For ZnO (wurtzite), the biaxial strain in the (0001) plane is sought that gives a volume per atom of 11.53 Å³, with a tolerance of 0.01 Å³. All runs use LDA in SIESTA. No setting other than 0, +0.75, +1.5 and +2.25 % can be used in the runs.

At 0 % the first result is 11.35 Å³. At this stage the result is too low, and stretching a crystal usually gives it more volume. Setting +0.75 % is therefore run next. It gives 11.42 Å³. A straight line through the last two runs reaches the target at about +1.93 %. The nearest available setting is +2.25 %, which gives 11.53 Å³. That lies within the tolerance, and no further runs are needed.